Screening crystals of space group Imm2 by maximum zone-centre phonon frequency without LO shift

Using PET-OMat-S in UPET 0.3.1, we search 14 crystals of space group Imm2 for one with a maximum zone-centre phonon frequency without LO shift of 279.7 cm⁻¹, allowing a deviation of 20.0 cm⁻¹. Candidates are calculated one at a time.

For each candidate we already have the bulk modulus from previous calculations:

```
candidate   bulk modulus (GPa)
Si4GeSn                     70
GaIn2Sb3                    38
YZnCu                       69
CoNiPt                     172
HfTiVN3                    251
B5As2N3                    197
AlIn2SbP2                   54
Si7Ge3Sn4                   60
InB2Sb2As                   75
LaSmNi2Rh2                 117
Cd2HgSeS2                   49
VNiCu                      179
AlGa4Sb5                    47
ZrHf3N4                    238
```

For crystals of space group Imm2, a higher bulk modulus has mostly gone together with a higher maximum zone-centre phonon frequency without LO shift in earlier results, and this helps us decide which candidate to try.

1. We begin with GaIn2Sb3. Its maximum zone-centre phonon frequency without LO shift comes out as 191.0 cm⁻¹.
2. The value falls short of the target, so we go to a higher bulk modulus. For YZnCu (bulk modulus 69 GPa), the result is 193.6 cm⁻¹.
3. Since the result is below the target, we look for a higher bulk modulus. LaSmNi2Rh2, at 117 GPa, gives 236.3 cm⁻¹.
4. From a linear estimate, a bulk modulus of about 166 GPa should hit the target. Of the remaining crystals, CoNiPt is closest at 172 GPa, and its result is 220.1 cm⁻¹.
5. With CoNiPt, the value moved away from the target. The rule of thumb does not hold here, which means the bulk modulus is not all that counts. We continue. Since the result is below the target, we look for a higher bulk modulus. B5As2N3, at 197 GPa, gives 991.4 cm⁻¹.
6. Drawing a straight line through the previous two points, the target should be near a bulk modulus of 174 GPa. The nearest remaining candidate is VNiCu, at 179 GPa, which gives 273.4 cm⁻¹.

VNiCu meets the target with 273.4 cm⁻¹, after six runs.